I search 9 crystals of the Cu3Au type for a Debye temperature of 239 K, within 10 K. Each candidate gets its own LDA calculation in VASP.

The table below lists the volume per atom of each candidate from earlier calculations.

| candidate | volume per atom (Å³) |
|---|---|
| LaGe3 | 20.64 |
| Ti3Hg | 16.44 |
| TiZn3 | 13.83 |
| Fe3Ag | 11.99 |
| YIn3 | 23.01 |
| FeCo3 | 9.71 |
| InPt3 | 15.68 |
| HfIr3 | 14.89 |
| Al3Co | 12.99 |

Earlier results for crystals of the Cu3Au type show that those with a larger volume per atom mostly have a lower Debye temperature, and I use that to guide the choice.

For InPt3, the first candidate, the Debye temperature comes out at 277 K. Since the result lies above the target, I pick Ti3Hg, whose volume per atom is larger at 16.44 Å³. It gives 332 K. Ti3Hg breaks the rule of thumb and lands further from the target. The volume per atom is only part of it. Since the result lies above the target, I pick LaGe3, whose volume per atom is larger at 20.64 Å³. It gives 311 K. That is too high, so I take a crystal with a larger volume per atom next: YIn3, whose volume per atom is 23.01 Å³. It gives 239 K. This meets the target 239 K within the tolerance, and the search ends with this crystal.